Calculations with r2SCAN, performed in VASP 6.6.1, were used to establish at which biaxial strain in the (001) plane the strain normal to the plane of Hf3CN2 (P2_1/m) came to -1.1 % within a tolerance of 0.1 %. No settings other than -2, -1, +1 and +2 % could be used for the runs.

The first run, at +1 %, gave -0.6 %. The current value was too high, and because a crystal that is stretched in a plane usually gets thinner across it, the search turned to the side this implied. At +2 % the result was -1.2 %. This met the target of -1.1 % within the tolerance, and no further runs were made.